## Screening crystals that contain calcium by effective hole mass

The task: among 9 crystals that contain calcium, find one with an effective hole mass of 2.018 mₑ, within 0.080 mₑ. Each candidate is calculated in turn with r2SCAN in the unnamed code.

From earlier calculations, we already have the band gap for each candidate:

| candidate | band gap (eV) |
|---|---|
| BaCaTi2O6 (Pmm2) | 2.6 |
| CaF2 (fluorite) | 8.0 |
| Ca2Zr2S3O3 (Fmm2) | 1.8 |
| Ca2Ti2SO5 (Fmm2) | 2.7 |
| SrCaF4 (P4/mmm) | 7.6 |
| CaZrAl2O6 (R32) | 4.2 |
| Ba2CaTi4PbO12 (Fmm2) | 2.7 |
| CaCdC2O6 (R-3) | 4.3 |
| CaZnC2O6 (R-3) | 4.8 |

Earlier results for crystals that contain calcium show a trend. Those with a larger band gap mostly have a larger effective hole mass. This guides the choice.

The search begins with SrCaF4. It gives 3.443 mₑ. Above target, so the search turns to a smaller band gap. CaZrAl2O6 has 4.2 eV and gives 1.012 mₑ. The value is below the target. Next is CaZnC2O6, with a larger band gap of 4.8 eV. It gives 2.288 mₑ. A straight line through the last two results puts the target at a band gap of about 4.7 eV. Of those left, CaCdC2O6 comes nearest, at 4.3 eV. It gives 2.054 mₑ. That is close enough to 2.018 mₑ. The search ends after four runs.